Goal: a volume per atom of 23.2 Å³ for ZnGeAs2 (I-42d), within 0.1 Å³, by choice of biaxial strain in the (001) plane. The runs are done with r2SCAN in VASP 6.6.1. Only the settings 0, +1.5, +3 and +4.5 % are available for runs.

We start at 0 % and obtain 22.6 Å³. It is known that stretching a crystal usually gives it more volume. The value so far is too low, so the next run uses +1.5 %, with a result of 22.9 Å³. A straight line through the last two points hits the target at about +3.0 %. At +3 %, the closest available, we obtain 23.2 Å³. The value is close enough to the target, so the search ends after three runs.